Calculations with PBEsol, run in VASP, are made one candidate at a time to find which of 11 oxygen vacancies in crystals that contain oxygen reaches a defect formation energy of 5.659 eV, within 0.100 eV. The table lists the maximum shift of a host atom of each candidate, taken from earlier calculations.

\begin{tabular}{lrrr}
\hline
candidate & crystal structure & defect & max. shift of a host atom (Å) \\
\hline
ScGaCu2O4 & P-3m1 & O vacancy (next to 1 Cu), cell of 31 atoms & 0.33 \\
Ba2SO & R-3m & O vacancy, cell of 27 atoms & 0.19 \\
Ba2CuHgO4 & P4/mmm & O vacancy (6-fold site), cell of 31 atoms & 0.14 \\
Si2GeSnO8 & C2/m & O vacancy (next to 1 Ge, 1 Si and 1 Sn), cell of 35 atoms & 0.23 \\
YTaSi2O8 & I-4 & O vacancy (site 1 of 2), cell of 23 atoms & 0.15 \\
Si2SnO6 & C2 & O vacancy (site 2 of 3), cell of 35 atoms & 0.55 \\
Ba3HfNb2O9 & P4/mmm & O vacancy (site 4 of 4), cell of 29 atoms & 0.03 \\
In2CdO4 & spinel & O vacancy, cell of 27 atoms & 0.34 \\
MgAl4CdO8 & F-43m & O vacancy (next to 3 Al and 1 Mg), cell of 27 atoms & 0.13 \\
YTaO4 & I-4m2 & O vacancy (next to 1 Ta and 2 Y), cell of 29 atoms & 0.11 \\
Al4Bi2O9 & Pbam & O vacancy (site 1 of 4), cell of 29 atoms & 0.37 \\
\hline
\end{tabular}

The choice here is guided by earlier results for oxygen vacancies in crystals that contain oxygen: a larger maximum shift of a host atom mostly comes with a lower defect formation energy. The search begins with the O vacancy in In2CdO4. Its defect formation energy is 3.699 eV. Too low. A smaller maximum shift of a host atom should help, so the O vacancy in YTaO4 (0.11 Å) comes next and yields 6.469 eV. A linear estimate based on the last two results points to a maximum shift of a host atom of about 0.18 Å, and the O vacancy in Ba2SO, the nearest remaining candidate at 0.19 Å, yields 5.415 eV. A linear estimate from the last two results places the target near a maximum shift of a host atom of 0.17 Å. The closest remaining candidate is the O vacancy in YTaSi2O8 (0.15 Å), which yields 5.633 eV. This crystal meets the target within the tolerance, which ends the search after four runs.